For Ga4C (P-43m), the pressure is sought at which a volume per atom of 15.07 Å³ is obtained, with a tolerance of 0.06 Å³. All runs were carried out with LDA in Quantum ESPRESSO. Runs are possible at 0, 2, 4, 6 and 8 GPa only, and no other settings were considered.

Starting at 2 GPa, the calculation yields 14.74 Å³. The last value was found to be too low. This points to the side of 0 GPa, because pressure lowers the volume per atom, and a value of 15.09 Å³ was obtained with that setting. The target value, 15.07 Å³, is thus reached within the tolerance, and the search was stopped. By interpolating between the calculated points, a setting of about 0.11 GPa is estimated for a value of exactly 15.07 Å³.